At which pressure does the volume per atom of AlB2N3 (Cmc2_1) reach 6.877 Å³, within 0.020 Å³? Calculations with PET-MAD-S 1.6 in UPET 0.3.1 answer this. Calculations are available only at the following settings: 0, 4, 8, 12 and 16 GPa.

The search begins at 0 GPa, where the result is 7.229 Å³. The value so far is too high. Since pressure lowers the volume per atom, the next setting should lie on the side this indicates, so we try 8 GPa. It gives 7.036 Å³.

If we draw a straight line through the last two results, it meets the target near 14.6 GPa. We run at 16 GPa, the closest setting available, and obtain 6.864 Å³. The result lies within the tolerance, so no further runs are needed.